At which strain along [010] under uniaxial stress does the minimum optical phonon frequency of CrB (Cmcm) reach 283.2 cm⁻¹, within 1.0 cm⁻¹? Runs with r2SCAN in the unnamed plane-wave code answer this. Runs are restricted to -2, -1, 0, +1 and +2 %, and the search is confined to these settings.

At 0 %, the first calculation gives 288.8 cm⁻¹.

Since the result is too high and a single run says nothing about direction, +2 % is tried next. The result is 276.5 cm⁻¹.

Drawing a straight line through the last two results puts the target near +0.9 %. The run at +1 %, the nearest setting, gives 282.6 cm⁻¹.

That result is within the tolerance, and the search stops after three runs.